## The biaxial strain in the (0001) plane at which TaPbS2 (P6_3/mmc) reaches a target volume per atom

The aim is to find the biaxial strain in the (0001) plane that gives TaPbS2 (P6_3/mmc) a volume per atom of 21.9 Å³, to within 0.1 Å³. We run calculations with PBE in CP2K to find it. Only the following settings are possible for the runs: -2.4, -1.6, -0.8 and 0 %.

We start at 0 %. The result is 22.2 Å³.

The value so far is too high. We know that stretching a crystal usually gives it more volume. So the next run used -1.6 %. It gave 21.6 Å³.

The last two runs give a linear estimate of about -0.80 %. The nearest available setting is -0.8 %. It gives 21.9 Å³.

This is within the tolerance of the target, so the search ends.